Searching crystals of space group Cc for a target bulk modulus

Among 13 crystals of space group Cc, we search for one with a bulk modulus of 27.03 GPa within 5.00 GPa. Candidates are computed one by one using PBE in the unnamed code.

The table below lists the mean nearest-neighbour distance of each candidate, known from earlier calculations.

```
candidate     mean nearest-neighbour distance (Å)
BaPI                                        2.874
GaCuSeS                                     2.343
ScBSO2                                      1.616
YAlGaN3                                     1.973
Ga2Te3                                      2.632
Ge2SnN4                                     1.885
ScBS2O                                      1.709
Ge2SiN4                                     1.794
Cs3La3Si2Cl4                                3.072
ScAlInN3                                    1.987
YGaInN3                                     2.059
Ga2Te2S                                     2.468
YScAlN3                                     1.999
```

For crystals of space group Cc, earlier results show that a larger mean nearest-neighbour distance mostly goes with a lower bulk modulus. This trend guides the choice of the next candidate. We begin with GaCuSeS, obtaining 67.19 GPa. A larger mean nearest-neighbour distance is needed, and Ga2Te3 (2.632 Å) is calculated next, returning 20.38 GPa. From a straight line through the two latest points, the target lies near a mean nearest-neighbour distance of 2.591 Å. We calculate Ga2Te2S, at 2.468 Å, and obtain 25.38 GPa. With this, the crystal sought is found after three runs.